## Determination of the pressure at which ReMoO5 (Cc) attains a target lattice parameter c

The aim was to find the pressure for which the lattice parameter c of ReMoO5 (Cc) equals 5.3372 Å to within 0.0050 Å. To this end, PBE calculations were run with GPAW 26.7.0. Calculations can be performed only at the following settings: 0, 2, 4 and 8 GPa.

The search was started at 0 GPa. The result was 5.4389 Å. A value that is too high has been obtained up to this point. Since pressure usually shortens the lattice parameters, the setting 2 GPa is selected next, and the result is 5.4135 Å. The last two results, joined by a straight line, place the target at about 8.0 GPa. At 8 GPa, the nearest setting available, 5.3362 Å was obtained. The tolerance is met, and the search is concluded with three runs in total.